**Finding the shear strain between [001] and [110] that gives AlNi (CsCl type) a desired mean nearest-neighbour distance**

We want to find the shear strain between [001] and [110] at which AlNi (CsCl type) has a mean nearest-neighbour distance of 2.47 Å, to within 0.01 Å, using r2SCAN+rVV10 calculations in VASP. Calculations are available only at the following settings: 0, +2.25, +4.5 and +6.75 %.

At +2.25 %, the first run gives 2.45 Å. The value is below the target, but a single run does not show the direction, so we try 0 % next and obtain 2.47 Å. This is close enough to 2.47 Å to end the search, which took two runs in total.